# Screening crystals of three elements by minimum direct gap

We search 10 crystals of three elements for a minimum direct gap of 2.88 eV, with a tolerance of 0.09 eV, calculating one candidate at a time with PBEsol in GPAW 26.7.0. Structural relaxation was done beforehand, with r2SCAN. We already know the mean atomic mass of all the candidates. The values are listed below.

| candidate | structure | mean atomic mass (u) |
|---|---|---|
| ZnCd3Te4 | Pm | 114.1 |
| ZnGeAs2 | I-42d | 72.0 |
| Si3SnO8 | Pmmm | 27.6 |
| MgSn2O3 | P3m1 | 51.6 |
| HfTiO4 | P2_12_12 | 48.4 |
| KBiS2 | R-3m | 78.0 |
| MgSiN2 | I-42d | 20.1 |
| WGeO5 | I4mm | 48.1 |
| Ge2Se3S | C2 | 69.0 |
| ZrTiO4 | I-4m2 | 33.8 |

Earlier results for crystals of three elements show that those with a higher mean atomic mass mostly have a smaller minimum direct gap, and we use this to guide the choice.

The first candidate is HfTiO4, whose minimum direct gap comes out at 2.59 eV. The result is below the target, so we move to a crystal with a lower mean atomic mass. We choose ZrTiO4 (33.8 u), which gives 2.40 eV. Against expectation, the result for ZrTiO4 is further from the target. This shows that the mean atomic mass alone does not determine the outcome. We continue the search. Since the value is too low, we try MgSiN2, whose mean atomic mass is lower at 20.1 u. The result is 3.58 eV. A linear estimate from the last two results suggests a mean atomic mass of about 28.2 u. Among those left, Si3SnO8 is nearest, with 27.6 u. Its result is 2.88 eV. This crystal meets the requirement, so no further candidates need to be checked.